The biaxial strain in the (0001) plane at which Fe2S3O12 (R-3) reaches a given strain normal to the plane

At what biaxial strain in the (0001) plane does the strain normal to the plane of Fe2S3O12 (R-3) come to −1.8 %, within 0.2 %? This is answered by calculations with PBEsol, carried out in VASP. Within this data set, results can only be looked up at -2, -1, +1 and +2 %.

The search starts at +1 %, where the result is −0.9 %. So far the value is too high. It is known that a crystal that is stretched in a plane usually gets thinner across it. This points to +2 % as the next setting, and the run there gives −1.9 %. The result is within the tolerance, so the search stops here.